**Finding the share of Si replaced by Sn that gives SiGe (zinc blende) a set mean nearest-neighbour distance**

At which share of Si replaced by Sn does the mean nearest-neighbour distance of SiGe (zinc blende) come to 2.559 Å, within 0.010 Å? We find out with PET-OMat-S in UPET. We restrict the search to the settings we can compute, which are 0, 25, 50, 75 and 100 %.

The first run, at 100 %, gives 2.691 Å. The first run used a setting at one end of the range and gave a value that is too high. Only settings on one side remain. The next run therefore uses 50 %, which gives 2.515 Å. The target lies between the results at 50 % and 100 %. So we try 75 %, between the two. It gives 2.555 Å. We are within the tolerance now, and the search stops after three runs. The runs bracket the target. Interpolation places exactly 2.559 Å near 75.7 %.

For reference, the table collects all runs in order.

| share replaced (%) | mean nearest-neighbour distance (Å) |
|---|---|
| 100 | 2.691 |
| 50 | 2.515 |
| 75 | 2.555 |